Finding the right pressure for a target density of CrFeB8 (C2/m)

We want to find the pressure at which CrFeB8 (C2/m) has a density of 4.378 g/cm³, to within 0.006 g/cm³. The calculations use PBE in VASP. Only the settings 0, 2, 4 and 8 GPa can actually be computed here.

Our first calculation is at 8 GPa, and it gives 4.502 g/cm³. So far the result is too high. We know that pressure raises the density. That points us to 2 GPa, and this run gives 4.410 g/cm³. The last two runs, joined by a straight line, point to roughly −0.1 GPa. We take 0 GPa, the nearest option, which gives 4.378 g/cm³. This is within the tolerance, and no further runs are needed.

The following table gathers the runs discussed above and keeps the order in which they were run.

| pressure (GPa) | density (g/cm³) |
|---|---|
| 8 | 4.502 |
| 2 | 4.410 |
| 0 | 4.378 |